Among 13 crystals of four elements, we search for one with an effective electron mass of 0.287 mₑ, within 0.020 mₑ, calculating each candidate in turn with PBE in Quantum ESPRESSO. The table below shows the band gap of every candidate, taken from earlier calculations.

\begin{tabular}{lrr}
\hline
candidate & structure & band gap (eV) \\
\hline
ZnGeSn2O4 & Cm & 1.3 \\
GaInCu2O4 & Pmma & 0.3 \\
AlGa5As3P3 & Pm & 1.0 \\
Y3Al2InN6 & P3m1 & 1.2 \\
Mg2CdHgTe4 & Cm & 0.9 \\
Na2TaNbO6 & P4/m & 2.0 \\
YScGa4N6 & Cm & 2.6 \\
YSc2In2N5 & Immm & 1.0 \\
Sc5Ga2InN8 & P1 & 1.5 \\
Y3Sc3GaN7 & R3m & 0.3 \\
Mg2Zn3Te4Se & R3m & 0.6 \\
CaHfO2F2 & R3m & 4.6 \\
Cs2Sc2SO3 & R-3m & 3.0 \\
\hline
\end{tabular}

Among crystals of four elements, a larger band gap mostly goes with a larger effective electron mass, according to earlier results. The search uses this to pick its next candidate. CaHfO2F2 goes first, with an effective electron mass of 1.629 mₑ. Too high. We turn to Mg2Zn3Te4Se, whose band gap is smaller at 0.6 eV, and obtain 0.110 mₑ. The last two results, joined by a straight line, suggest a band gap of about 1.1 eV. Among those left, Y3Al2InN6 (1.2 eV) fits best. Its result is 0.194 mₑ. On a straight line, the target sits at a band gap around 1.9 eV. We pick Na2TaNbO6, whose band gap of 2.0 eV comes closest, and obtain 0.436 mₑ. A linear estimate from the last two results points to a band gap near 1.5 eV. The closest candidate left is Sc5Ga2InN8, at 1.5 eV, which yields 0.301 mₑ. That matches the target of 0.287 mₑ, and the search ends after five runs.